For GaInSnO5 (P2/m), I look for the biaxial strain in the (001) plane at which the density comes to 6.132 g/cm³, within 0.010 g/cm³, using PBE in VASP 6.6.1. The available runs cover -4.5, -3, -1.5 and 0 %, with nothing in between.

The first result, at 0 %, is 5.947 g/cm³. At this point the result is too low, and stretching a crystal usually lowers its density. That points to −1.5 %, and the run there gives 6.038 g/cm³. From the last two runs, a linear estimate gives about −3.0 %. The nearest available setting is −3 %, and there I get 6.133 g/cm³. This lies within the tolerance, so I stop the search.